For Li2MnN2 (P-3m1), the aim is a gap between filled and empty levels of 0.012 eV within 0.060 eV, reached by varying the share of N replaced by C. The runs use r2SCAN in the unnamed plane-wave code. Calculations are available only at the settings 0, 4.17, 6.25 and 12.5 %.

A first calculation at 0 % yields 1.190 eV. The value from the first run, made at the end of the available range, is too high. The search accordingly moves to the settings that remain on one side, beginning with 6.25 %, which gives 0.216 eV.

The last step did not go far enough, so 12.5 % follows, with a result of 0.021 eV. With the result inside the tolerance, the search is complete after three runs.

The table below collects the runs described above in chronological order.

| share replaced (%) | gap between filled and empty levels (eV) |
|---|---|
| 0 | 1.190 |
| 6.25 | 0.216 |
| 12.5 | 0.021 |